## Screening of crystals that contain oxygen for a target maximum zone-centre phonon frequency without LO shift

The question addressed is which of 11 crystals that contain oxygen has a maximum zone-centre phonon frequency without LO shift of 423.5 cm⁻¹, within 20.0 cm⁻¹. The maximum zone-centre phonon frequency without LO shift is calculated one candidate at a time with WC in SIESTA 5.4.2. The mean nearest-neighbour distance of each candidate, as known from earlier calculations, is listed in the following table.

\begin{tabular}{lrr}
\hline
candidate & structure & mean nearest-neighbour distance (Å) \\
\hline
Mg2ZrSnO6 & P4/mmm & 2.1773 \\
WO3 & P6/mmm & 1.9074 \\
CaSnO3 & cubic perovskite & 2.1917 \\
Ca2SiO4 & I4/mmm & 1.9395 \\
Cd2SiO4 & I4/mmm & 1.9356 \\
SnO2 & rutile & 2.0888 \\
NaAgO & P4/mmm & 2.1637 \\
Ba3SnO & Pm-3m & 2.9287 \\
BaSrHf2O6 & Fm-3m & 2.2354 \\
PtSO & P4/nmm & 2.2791 \\
ZnSiO3 & R32 & 1.8407 \\
\hline
\end{tabular}

For crystals that contain oxygen, it is known from earlier results that a larger mean nearest-neighbour distance mostly goes with a lower maximum zone-centre phonon frequency without LO shift. Candidates are chosen with this in mind.

A first calculation was made for Ba3SnO, giving 184.9 cm⁻¹. The value is too low. The search moves to a smaller mean nearest-neighbour distance. For PtSO, with 2.2791 Å, the result is 423.8 cm⁻¹. The target of 423.5 cm⁻¹ is met by this crystal, so the search is ended here.